This part of the work searches over strain along [001] under uniaxial stress for MgPbO2 (P4/nmm) until its volume per atom matches 17.71 Å³ to within 0.03 Å³, using PET-OMAD-S calculations in UPET 0.3.1. Only -1.6, -0.8, 0, +0.8 and +1.6 % are open to us as settings for the runs.

First up is the run at 0 %, which gives 17.83 Å³.

Our current value is too high, and stretching a crystal usually gives it more volume. That tells us which side to search, so the next setting was -0.8 %, giving 17.69 Å³.

That is within the tolerance, so the search ends here after two runs.